## A crystal with the target volume per atom among crystals that contain bismuth

To find which of 16 crystals that contain bismuth has a volume per atom of 10.623 Å³ within 0.900 Å³, I calculated the candidates one by one with PBEsol in the unnamed code.

I used the already known mean atomic masses of the candidates, collected in the following table.

```
candidate,structure,mean atomic mass (u)
Cu2BiSbS4,Pmn2_1,73.3
Ga2BiSb,R3m,117.5
LaFe2BiO6,R32,55.6
Cs3Bi2Br9,P-3m1,109.7
MgAuBi,P4/nmm,143.4
AuBi2Sb2,Aea2,171.7
YSc3Pt4Bi4,P-43m,153.3
LiWBiO6,Imma,55.1
ZrTiCo2Bi2,P-4m2,112.5
BiSb3Te5Se,Cm,129.1
NaBiSe2,R-3m,97.5
Y2Bi3SbBr2O8,I4mm,75.9
ScBiSeO2,Cmcm,73.0
In3Bi2P,P3m1,132.2
BiVO4,P4/mmm,54.0
IrBi3,Im-3,204.8
```

I picked the next candidate using a trend seen in earlier results for crystals that contain bismuth, where those with a higher mean atomic mass mostly also have a larger volume per atom. The first candidate is Cu2BiSbS4, whose volume per atom comes out as 20.560 Å³. Because this is too high, I picked BiVO4 next, with a lower mean atomic mass (54.0 u). The calculation yields 10.718 Å³. The calculation for BiVO4 gives 10.718 Å³, which meets the target of 10.623 Å³.